We ask which of 11 crystals of four elements has a minimum direct gap of 2.8 eV, within 0.1 eV. The minimum direct gap is calculated with LDA in GPAW, one candidate at a time. All calculations start from crystal structures that were first relaxed with PBEsol. The known mean atomic mass of each candidate is shown below.

| candidate | mean atomic mass (u) |
|---|---|
| Ga4InAs2P3 (Cm) | 63.6 |
| MgZn2CdS4 (P3m1) | 49.5 |
| MgAg2SiTe4 (I-4) | 97.3 |
| Al2GaIn2P5 (C2) | 50.8 |
| Rb4PdPtC4 (P-3m1) | 69.1 |
| KLiNb2Se4 (P-3m1) | 68.5 |
| Sr2TaAlO6 (P4/mmm) | 47.9 |
| Mg2SiSnO6 (R3) | 29.1 |
| Cs2CdSe2O6 (R-3m) | 57.5 |
| ZrSiGe4N8 (R3m) | 37.3 |
| BaHfAl2O6 (P4/mmm) | 46.6 |

The choice of candidates is guided by earlier results for crystals of four elements, in which a higher mean atomic mass usually came with a smaller minimum direct gap. Starting with Ga4InAs2P3, we obtain a minimum direct gap of 0.7 eV. That falls short of the target, which points to a lower mean atomic mass. The next candidate is Mg2SiSnO6 (29.1 u), and it yields 3.6 eV. A straight line through the last two results puts the target at a mean atomic mass of about 38.6 u. Among the remaining candidates, ZrSiGe4N8 comes nearest, at 37.3 u, and it gives 1.9 eV. After three runs, the search closes without finding the crystal it was looking for. Judging from the results and the guiding rule, that crystal should have a mean atomic mass somewhere between 29.1 u and 37.3 u, yet no remaining candidate lies in this interval. The nearest value obtained was 3.6 eV, for Mg2SiSnO6.